### Screening crystals that contain barium for a target formation energy

Which of the 14 crystals that contain barium has a formation energy of -2.73 eV/atom, to within 0.10 eV/atom? The formation energy is calculated for one candidate at a time with MACE-MPA-0 in MACE. The volume per atom of each candidate is known from earlier calculations and is listed below.

| candidate | structure | volume per atom (Å³) |
|---|---|---|
| BaSrHfNbO6 | F-43m | 14.3 |
| Ba3PbS4 | Pm-3m | 32.0 |
| BaNaPdH3 | P6_3/mmc | 16.4 |
| BaHf2SnO6 | P4/mmm | 14.6 |
| Ba3ZrSn2O9 | P-3m1 | 14.9 |
| BaHfSO2 | P4/mmm | 18.3 |
| Ba2TaAlO6 | P4/mmm | 13.4 |
| BaTeO4 | F-43m | 21.8 |
| Ba2CaHf3O9 | Amm2 | 14.6 |
| Ba4HfNb2SnO12 | P4/mmm | 14.6 |
| BaSr2Ca3Hg4 | Pm | 34.8 |
| BaSrRu2O6 | Pmma | 13.0 |
| BaTi3Pb2O9 | Cmmm | 12.8 |
| Ba3ZrTi2O9 | P4/mmm | 13.9 |

In earlier results for crystals that contain barium, crystals whose volume per atom is larger mostly have a formation energy that is higher as well. This trend steers the search.

We begin with Ba4HfNb2SnO12, which gives -2.91 eV/atom.

Too low. The next choice is BaNaPdH3, whose volume per atom of 16.4 Å³ is larger, and it yields -0.45 eV/atom.

Too high. The next choice is Ba3ZrSn2O9, whose volume per atom of 14.9 Å³ is smaller, and it yields -2.69 eV/atom.

With this result inside the tolerance, the crystal sought has been found.